The aim here is to find the biaxial strain in the (001) plane at which ZnSe (P4/nmm) has an electronic permittivity of 7.50, give or take 0.02. Each run uses PBE+D3(BJ) in the unnamed plane-wave code. Runs can be done only at -3, -1.5, 0 and +1.5 %, and at no other settings.

First up is 0 %, giving 7.64. Since the result is above the target and one run cannot show the way, the next run is at +1.5 %. It comes out at 7.83.

A straight line through the last two runs reaches the target at about -1.1 %. The nearest available setting is -1.5 %, which gives 7.51. That falls within tolerance, which finishes the search in three runs.